## Finding a crystal with a given band gap among crystals that contain magnesium

The target is a band gap of 1.087 eV, with a tolerance of 0.080 eV. There are 10 crystals that contain magnesium to choose from. We calculate them one at a time, with PBEsol+D3(BJ) in GPAW 26.7.0.

Before we start, let us look at what is known. Earlier calculations provide the mean nearest-neighbour distance of each candidate. The table lists them.

| candidate | structure | mean nearest-neighbour distance (Å) |
|---|---|---|
| MgAu2 | I4/mmm | 2.7610 |
| CaMg2As2 | P-3m1 | 2.6870 |
| Mg2SeS | P-4m2 | 2.4613 |
| CaMg2Bi2 | P-3m1 | 2.9423 |
| Mg2TeSe | P-4m2 | 2.6107 |
| Mg2AlAuTe4 | I-42m | 2.6513 |
| MgSiAs2 | I-42d | 2.4032 |
| MgZnSe2 | R3m | 2.4475 |
| CaMg2Sb2 | P-3m1 | 2.8756 |
| MgAg | CsCl type | 2.7907 |

For crystals that contain magnesium, a larger mean nearest-neighbour distance mostly goes with a smaller band gap. Earlier results show this. It helps us pick the next candidate. Our first choice is MgZnSe2. For it we obtain 1.687 eV. The value lies above the target. The next candidate should have a larger mean nearest-neighbour distance. Mg2AlAuTe4 has 2.6513 Å, and it gives 1.314 eV. A straight line through the last two results puts the target at a mean nearest-neighbour distance of about 2.7753 Å. Of the remaining candidates, MgAu2 comes nearest (2.7610 Å), and it gives 0.000 eV. A linear estimate from the last two results places the target near a mean nearest-neighbour distance of 2.6703 Å. The closest remaining candidate is CaMg2As2, at 2.6870 Å, giving 1.085 eV. This crystal is the one we wanted. The search ends after four runs.